# Screening crystals of space group I-4 by formation energy

Which of these 9 crystals of space group I-4 reaches a formation energy of -0.754 eV/atom, to within 0.090 eV/atom? To find out, we run SevenNet-0 calculations in SevenNet, one crystal after another.

Here is the volume per atom for each candidate, as found in earlier calculations.

```
candidate	volume per atom (Å³)
InCu2BS4	17.63
ZnAgAsO4	15.58
Ga2CuAgSe4	24.18
SrZrHfPbO6	14.27
SrCaZrRuO6	13.08
ZnCdSi2Bi4	33.18
Cu2ZnSnSe4	23.92
NiCu2PbS4	20.10
Al2CdS4	23.36
```

In earlier results for crystals of space group I-4, the formation energy was mostly higher where the volume per atom was larger. We use that to pick the next candidate.

Our first calculation is for SrCaZrRuO6, with a result of -2.511 eV/atom.

Below target. Going to a larger volume per atom, we calculate Cu2ZnSnSe4 (23.92 Å³) and get -0.407 eV/atom.

Going by a straight line through the last two points, the target should sit at a volume per atom of about 22.13 Å³. The best match still available is Al2CdS4, with 23.36 Å³. Its result is -0.989 eV/atom.

Summary of the search: the results so far, together with the rule that steered it, place the wanted volume per atom between 23.36 Å³ and 23.92 Å³. None of the candidates left untried falls within those bounds, so the search ends with no match. The closest value came from Al2CdS4, at -0.989 eV/atom.